## Matching a target minimum direct gap within crystals that contain beryllium

Search among 8 crystals that contain beryllium for a minimum direct gap of 3.270 eV within 0.400 eV, calculating one candidate at a time with G0W0@PBEsol in VASP 6.6.1. Relaxation of the structures was done earlier, with r2SCAN.

Known mean atomic mass of the candidates:

| candidate | mean atomic mass (u) |
|---|---|
| BeF2 (fluorite) | 15.67 |
| Zn3BeS4 (P3m1) | 41.67 |
| Be2C (antifluorite) | 10.01 |
| CaBe2As2 (P-3m1) | 41.59 |
| BeF2 (P3_121) | 15.67 |
| BeF2 (P6_222) | 15.67 |
| Be2InCuS4 (I-42m) | 40.58 |
| BeCu2SiSeS3 (Cm) | 42.42 |

In earlier results for crystals that contain beryllium, the minimum direct gap is mostly smaller when the mean atomic mass is higher. This is used to pick candidates.

Beginning with BeF2 (P6_222), the result is 12.894 eV.

To bring the result down, Zn3BeS4 was tried, having a higher mean atomic mass of 41.67 u. It gives 3.812 eV.

This is too high, so a crystal with a higher mean atomic mass is taken next: BeCu2SiSeS3, whose mean atomic mass is 42.42 u. It gives 2.192 eV.

The search ended without a match after three runs. From the results so far and the search rule, the wanted crystal should have a mean atomic mass between 41.67 u and 42.42 u, but no untried candidate falls in that range. The closest result was that of Zn3BeS4, at 3.812 eV.